A numerical search through crystals of space group Fd-3m for a wanted density

The question is which of 15 crystals of space group Fd-3m has a density of 4.447 g/cm³, within 0.200 g/cm³. I calculate the density for one candidate at a time with SevenNet-0 in SevenNet 0.13.0. The candidates and their known mean atomic masses:

| candidate | mean atomic mass (u) |
|---|---|
| Ti2C | 35.91 |
| Sc2Zr2O7 | 34.94 |
| Lu2Ti2O7 | 50.70 |
| Sc2Os2O7 | 52.94 |
| Y2Hf2O7 | 58.80 |
| Mo2C | 67.97 |
| Pb2Sb2O7 | 69.99 |
| CsSb2Se6 | 94.47 |
| Zn3O4 | 37.16 |
| Pb2P2O7 | 53.49 |
| GeO2 | 34.88 |
| TaNbC2 | 74.47 |
| Lu2Hf2O7 | 74.45 |
| Pb2As2O7 | 61.48 |
| Os2Sb2O7 | 66.91 |

I guide the choice by a trend seen in earlier results for crystals of space group Fd-3m: those with a higher mean atomic mass mostly have a higher density.

1. For the first candidate, Zn3O4, the result is 5.513 g/cm³.
2. Too high. The next candidate has a lower mean atomic mass: GeO2 (34.88 u). The result is 2.725 g/cm³.
3. Too low. The next candidate has a higher mean atomic mass: Ti2C (35.91 u). The result is 4.447 g/cm³.

That matches the target of 4.447 g/cm³ within the tolerance, and I stop after three runs.